### Which biaxial strain in the (0001) plane gives SiC (P3m1) the wanted volume per atom

This search looks for the biaxial strain in the (0001) plane at which the volume per atom of SiC (P3m1) comes to 9.931 Å³, within 0.030 Å³, using Tersoff in LAMMPS 22 Jul 2025. The search is limited to the settings -1.6, -0.8, 0, +0.8 and +1.6 %.

The first run, at 0 %, gives 10.085 Å³.

Because stretching a crystal usually gives it more volume, a result that is too high points to -0.8 % as the next setting. That run gives 9.940 Å³.

This value falls within the tolerance, and the search concludes.